## Finding the biaxial strain in the (110) plane that gives SnO2 (rutile) the wanted maximum zone-centre phonon frequency without LO shift

Using PBEsol in VASP, we look for the biaxial strain in the (110) plane at which the maximum zone-centre phonon frequency without LO shift of SnO2 (rutile) equals 710 cm⁻¹ to within 2 cm⁻¹. Keep in mind that calculations are available only at -0.75, 0, +0.75 and +1.5 %, so the answer has to be one of these settings.

We start at +0.75 % and obtain 720 cm⁻¹. This is too high, and one run does not tell us which way to go. A second run at -0.75 % gives 749 cm⁻¹. A linear estimate from the last two points puts the target near +1.27 %. We take the closest setting, +1.5 %, and obtain 710 cm⁻¹. That is within the tolerance, which ends the search after three runs.